For Ge5Pb (C2/m), the strain along [100] under uniaxial stress is sought at which the volume per atom equals 26.49 Å³ to within 0.03 Å³. Each run uses PBE in GPAW 26.7.0. The available settings are limited to -1.5, 0, +1.5 and +3 %.

The search begins at 0 %, with a result of 26.68 Å³. So far the value is too high. The next setting, -1.5 %, is chosen on the side indicated by the fact that stretching a crystal usually gives it more volume, and it gives 26.48 Å³. With this result inside the tolerance, the search is complete after two runs. Exactly 26.49 Å³ would require about -1.43 %, as interpolation between the runs shows.